We sought the biaxial strain in the (0001) plane at which the density of GeSiC2 (P3m1) reaches 4.40 g/cm³ within 0.01 g/cm³, using PBE calculations in VASP 6.6.1. Calculations are available only at the following settings: -1, 0, +1 and +2 %.

The first run, at 0 %, gives 4.57 g/cm³. It is known that stretching a crystal usually lowers its density. As the value so far was too high, the search moved to +1 %, where the result was 4.49 g/cm³. From a linear estimate based on the last two runs, the target should be reached near +2.1 %. The run at +2 %, the nearest available setting, gives 4.41 g/cm³. The result is within the tolerance, so no further runs were required.